Out of 11 crystals that contain caesium, we want one whose maximum zone-centre phonon frequency without LO shift comes to 361.45 cm⁻¹, with a tolerance of 10.00 cm⁻¹. The maximum zone-centre phonon frequency without LO shift is computed with PBE in VASP, one candidate after another. Earlier calculations give the mean nearest-neighbour distance for each of the candidates, as listed below.

| candidate | structure | mean nearest-neighbour distance (Å) |
|---|---|---|
| Cs2RbInF6 | Fm-3m | 2.4342 |
| Cs2PtBr6 | Fm-3m | 2.8214 |
| CsBr | CsCl type | 3.8037 |
| Cs2SnPbI6 | P4/mmm | 3.4239 |
| CsHgCl3 | cubic perovskite | 2.9248 |
| Cs2PdCl4 | P4/mmm | 2.6952 |
| Cs2NaInCl6 | Fm-3m | 2.8310 |
| Cs2PtC2 | P-3m1 | 2.2567 |
| CsLiI2 | P-3m1 | 3.3253 |
| Cs3RbCl4 | Cmmm | 3.5653 |
| CsMgCl3 | P6_3/mmc | 2.7603 |

For crystals that contain caesium, earlier results suggest that the mean nearest-neighbour distance and the maximum zone-centre phonon frequency without LO shift move in opposite directions: a larger mean nearest-neighbour distance mostly means a lower maximum zone-centre phonon frequency without LO shift. The choice of candidate follows this rule. The first candidate is CsBr, and its maximum zone-centre phonon frequency without LO shift comes out as 54.82 cm⁻¹. We are below the target. The next crystal, Cs2SnPbI6, has a smaller mean nearest-neighbour distance (3.4239 Å) and gives 107.39 cm⁻¹. That is too low, so we move to a crystal with a smaller mean nearest-neighbour distance: CsHgCl3, at 2.9248 Å. It gives 192.69 cm⁻¹. Too low. We pick CsMgCl3, whose mean nearest-neighbour distance is smaller at 2.7603 Å, and obtain 361.59 cm⁻¹. This is the crystal we were looking for, so the search stops here.